The aim is to find, among 13 crystals of space group P3m1, a crystal with a volume per atom of 22.501 Å³, accepted within 0.500 Å³. Each candidate is calculated separately with MACE-MPA-0, using MACE.

The following table gives the mean atomic mass of every candidate, which is known in advance.

<table>
<tr><th>candidate</th><th>mean atomic mass (u)</th></tr>
<tr><td>Al7BN8</td><td>19.48</td></tr>
<tr><td>YGaAs2</td><td>77.12</td></tr>
<tr><td>Zn2SeO</td><td>56.43</td></tr>
<tr><td>LaGd3S6</td><td>80.30</td></tr>
<tr><td>ReWMoO9</td><td>50.83</td></tr>
<tr><td>ZrHf2Nb3N6</td><td>67.58</td></tr>
<tr><td>Ge5Sn2C</td><td>76.57</td></tr>
<tr><td>Si7Sn</td><td>39.41</td></tr>
<tr><td>LiMgGa2Ge2</td><td>52.66</td></tr>
<tr><td>ZnCu3S4</td><td>48.03</td></tr>
<tr><td>In4SbAsN2</td><td>85.50</td></tr>
<tr><td>Zn5Hg3S8</td><td>74.07</td></tr>
<tr><td>CuRu</td><td>82.31</td></tr>
</table>

The choice of candidates is guided by earlier results for crystals of space group P3m1: there, a higher mean atomic mass mostly comes with a larger volume per atom.

For the first candidate, YGaAs2, the calculation gives 28.711 Å³.

Because the value is too high, the search turns to Zn2SeO, which has a lower mean atomic mass (56.43 u). The calculation gives 17.696 Å³.

By a straight line through the two latest results, the target lies near a mean atomic mass of 65.46 u. So next is ZrHf2Nb3N6, at 67.58 u: 11.417 Å³.

The value for ZrHf2Nb3N6 went in the wrong direction, despite what the mean atomic mass suggested. The mean atomic mass alone does not fix the result, so the search carries on. To bring the value up, the next candidate should have a higher mean atomic mass. The choice is Ge5Sn2C, at 76.57 u, which gives 23.340 Å³.

From the last two points, a straight line predicts a mean atomic mass of roughly 75.94 u. The nearest remaining crystal is Zn5Hg3S8, with 74.07 u. It yields 22.614 Å³.

This value matches 22.501 Å³ within the tolerance, so this crystal is the one that was looked for.